The task was to find which of 14 crystals that contain platinum had a mean nearest-neighbour distance of 2.54 Å, within 0.03 Å. The mean nearest-neighbour distance was calculated with PET-OMAD-S in UPET for one candidate at a time.

The table below gives the mean atomic mass of every candidate, which was known before the search.

| candidate | mean atomic mass (u) |
|---|---|
| Cs2PtGe2 (P-3m1) | 121.23 |
| LaHfPt2 (Amm2) | 176.89 |
| ZrPtSn2S8 (C2/m) | 65.02 |
| PtO2 (rutile) | 75.69 |
| NaPt4Sb2 (R-3m) | 149.55 |
| Al2CuPt (P-3m1) | 78.15 |
| AgAuPt2 (C2/m) | 173.75 |
| NbPt (Pmma) | 143.99 |
| Rb2PtCl6 (Fm-3m) | 64.30 |
| CdPt (WC type) | 153.75 |
| PtSb (NiAs type) | 158.42 |
| Co2PdPtO4 (C2/m) | 60.42 |
| PdPtW (Imm2) | 161.78 |
| Sc3Ni2Pt (P-3m1) | 74.56 |

Since earlier results for crystals that contain platinum mostly paired a higher mean atomic mass with a larger mean nearest-neighbour distance, this was used to decide which candidate to try.

For the first candidate, AgAuPt2, the mean nearest-neighbour distance was 2.77 Å.

To bring the value down, a candidate with a lower mean atomic mass was needed. The choice was NbPt, at 143.99 u, and its result was 2.78 Å.

The result for NbPt did not follow the rule of thumb and moved away from the target. Other factors besides the mean atomic mass must have played a part, and the search went on. Since the result was above the target, I moved to a lower mean atomic mass and took Cs2PtGe2 (121.23 u). This gave 2.80 Å.

With Cs2PtGe2, the value moved away from the target instead of toward it. This showed that the mean atomic mass alone did not decide the result, and the search was continued. To bring the value down, a candidate with a lower mean atomic mass was needed. The choice was Al2CuPt, at 78.15 u, and its result was 2.54 Å.

Since this was close enough to 2.54 Å, this crystal was the one looked for and the search ended after four runs.